Search over shear strain between [11-20] and [0001] for a set band gap in ZnS (R3m)

PBE calculations in CP2K are used to find the shear strain between [11-20] and [0001] that gives ZnS (R3m) a band gap of 1.986 eV. A result within 0.004 eV counts as a match. The choice of setting is limited to 0, +1.5, +3 and +4.5 %.

The first run, at +3 %, gives 1.957 eV. The result is too low. With only one point, the direction is unknown. A second run at 0 % gives 2.006 eV. By a straight line through the last two results, the target lies at about +1.2 %. +1.5 % is the nearest setting that can be used. It gives 1.988 eV. That is within the allowed distance from 1.986 eV. The search is complete.